At which biaxial strain in the (0001) plane does the density of Al2PN (P3m1) reach 2.820 g/cm³, to within 0.010 g/cm³? We answer this with r2SCAN calculations in VASP 6.6.1. We can run the calculations at -4.5, -3, -1.5 and 0 %, and at no other settings.

Our first run is at -3 %. It yields 2.882 g/cm³. The current result is too high. We know that stretching a crystal usually lowers its density, so we move to -1.5 %, and the value there is 2.814 g/cm³. That is within the tolerance, which ends the search after two runs.